The task is to find the biaxial strain in its plane at which the work function of FeCoO4 (single layer) reaches 7.203 eV, within 0.008 eV. Calculations with PBE+U in GPAW with local orbitals answer it. Before these calculations, the structures had been relaxed with PBEsol. Settings are fixed in advance. They are 0, +1, +2 and +3 %, and runs are possible at these only.

At +2 %, the first calculation gives 7.219 eV.

Too high so far. To find the direction, the next run is at +1 %. The result is 7.266 eV.

The change made things worse. A run on the opposite side, at +3 %, gives 7.177 eV.

+2 % and +3 % are neighbouring settings. The target of 7.203 eV lies between their results. Neither result is within the tolerance. The closest is +2 %, at 7.219 eV. A straight line between the two results reaches the target at about +2.4 %.